Which of 15 crystals that contain titanium has a formation energy of −1.4764 eV/atom, to within 0.1000 eV/atom? We calculate the formation energy one candidate at a time with PBEsol in VASP. For each candidate the volume per atom is already known from earlier calculations:

```
candidate    structure  volume per atom (Å³)
TiMoSi3Ge         Amm2                13.961
Ti4Cu3Ag          Amm2                14.476
Ti3Pd5          P4/mmm                15.024
ScTiSb2O6         Pmm2                13.355
Ti3NbAl6Ni2       P2/m                14.591
BaTi2PbO6         Imm2                12.613
TiSeSN2          I-4m2                14.091
Ti3SnO8           Immm                10.831
ZrTiAl6         P4/nmm                16.286
Ti3AlN2       P6_3/mmc                11.679
ZrTiSe4         P2_1/m                21.201
Zr2TiPb3O9        P3m1                13.719
Ca2ZrTiO6         Pmm2                13.035
MgTi2NiO6           R3                 9.997
ZrHfTi2O8         P422                10.322
```

In earlier results for crystals that contain titanium, a larger volume per atom usually came with a higher formation energy. The search makes use of this.

Our first choice is TiMoSi3Ge, with a result of −0.4755 eV/atom. This is too high, so we go to a crystal with a smaller volume per atom: Ti3AlN2, whose volume per atom is 11.679 Å³. It gives −1.5231 eV/atom. So this is the crystal that matches the target of −1.4764 eV/atom, and the search ends.